The aim of this part of the work was to locate the pressure for which the mean nearest-neighbour distance of Pd2Si (P6_3/mmc) equals 2.5146 Å within a tolerance of 0.0010 Å. The calculations were carried out with PBEsol in GPAW. Since runs are possible only at 0, 1.5, 3, 4.5 and 6 GPa, the answer is restricted to these values.

An initial calculation at 0 GPa yields 2.5267 Å. It is known that pressure usually brings the atoms closer together. As the current result was too high, this pointed to 1.5 GPa as the next setting, and the run there gave 2.5216 Å.

The straight line defined by the last two results crosses the target at approximately 3.6 GPa, so the next run was made at 3 GPa, the nearest available setting. It yields 2.5152 Å. This is close enough to the target of 2.5146 Å to fall within the tolerance, which ended the search.